## Finding the thickness of a film with (11-20) faces that gives MgS2 (R-3m) a chosen minimum direct gap

The question: at which thickness of a film with (11-20) faces does the minimum direct gap of MgS2 (R-3m) reach 2.27 eV, within 0.04 eV? Calculations with r2SCAN+D4 in the unnamed plane-wave code answer it. These calculations use structures that were relaxed with r2SCAN. Only the settings 4, 10, 15.9 and 21.9 Å are open to us.

At 21.9 Å, the first run yields 1.51 eV. The search starts at the edge of the range of settings. That first value is already too low. So every remaining candidate lies on one side. Next comes 15.9 Å. The result is 1.54 eV.

The direction was correct. The step was too short. At 10 Å, further along, the value is 1.58 eV. The value moved toward the target but did not reach it. We continue to 4 Å, which gives 2.29 eV. That result is close enough to the target of 2.27 eV. The search stops here.